# Finding the biaxial strain in the (001) plane at which Bi2SeO2 (I4/mmm) reaches a target maximum zone-centre phonon frequency without LO shift

To answer at which biaxial strain in the (001) plane the maximum zone-centre phonon frequency without LO shift of Bi2SeO2 (I4/mmm) reaches 409.50 cm⁻¹ within 2.00 cm⁻¹, runs with MACE-MPA-0 in MACE are carried out. Within this work, runs are possible at -1.6, -0.8, 0, +0.8 and +1.6 % and at no other settings.

A first run is made at 0 % and gives 417.44 cm⁻¹.

The value is too high. Which way to move is not yet known from one run, so -1.6 % is tried next and gives 436.44 cm⁻¹.

Drawing a straight line through the last two results puts the target at about +0.67 %, so the next run is at +0.8 %, the nearest setting available. It gives 408.45 cm⁻¹.

Since this result is close enough to the target of 409.50 cm⁻¹, the search ends.